For MnO2 (rutile), the aim is to find the biaxial strain in the (001) plane at which the density comes to 5.43 g/cm³, within 0.01 g/cm³, using PBEsol calculations in VASP 6.6.1. Within this work, runs are possible at -1.5, -1, -0.5 and 0 % and at no other settings.

The first run, at 0 %, gives 5.33 g/cm³. It is known that stretching a crystal usually lowers its density. With the present value too low, the next run therefore uses -1 %, which yields 5.39 g/cm³. From a straight line through the last two points, about -1.67 % should reach the target. Running at the nearest setting, -1.5 %, gives 5.43 g/cm³. With 5.43 g/cm³ at -1.5 %, the target of 5.43 g/cm³ is met, after three runs in total.